What strain along [100] under uniaxial stress puts the volume per atom of SnF2 (P2_12_12_1) at 17.357 Å³? Within 0.020 Å³ is good enough. We try settings one by one with rev-vdW-DF2 in VASP. The choices are -2, -1, 0, +1 and +2 %. Those are the only settings we can run.

First run: 0 %. Result: 17.270 Å³. Right now we are too low. Here is the physics: stretching a crystal usually gives it more volume. That points to +1 %. The result is 17.351 Å³. That is inside the tolerance. We end the search after two runs.